At what biaxial strain in the (0001) plane does the Fermi velocity of WSiC2 (P3m1) come to 4.260 ×10⁵ m/s, give or take 0.020 ×10⁵ m/s? This search answers the question with PBEsol calculations run in GPAW. Runs are available at -3.6, -2.4, -1.2 and 0 % and at no other settings.

The search opens with a run at 0 %, which gives 4.708 ×10⁵ m/s.

With the first run at a limit of the range and its value too high, the remaining choices all lie on one side. The run at -2.4 % yields 4.425 ×10⁵ m/s.

From the last two results, a linear estimate places the target at roughly -3.8 %. The run at -3.6 %, the nearest available setting, yields 4.266 ×10⁵ m/s.

The result is close enough to the target of 4.260 ×10⁵ m/s, and no further runs are needed.